### Finding the biaxial strain in the (0001) plane that gives VSeS (P-6m2) the right in-plane stress

Calculations with PBE+D3(BJ) in GPAW 26.7.0 are used to track down the biaxial strain in the (0001) plane at which the in-plane stress of VSeS (P-6m2) comes to -2.91 GPa, allowing a margin of 0.40 GPa. Runs are available at -2, -1, +1 and +2 % and at no other settings.

The search begins at -1 %, where the result is -1.99 GPa. So far the result is too high. Physics offers a guide here: more stretching needs more tensile stress. Following that hint, the next run uses -2 % and yields -4.07 GPa. In the end no setting hits the mark. The neighbouring settings -2 % and -1 % give results that bracket the target of -2.91 GPa, yet neither falls within the tolerance. The closer of the two is -1 %, at -1.99 GPa, and a straight line between the two results would reach the target at roughly -1.4 %.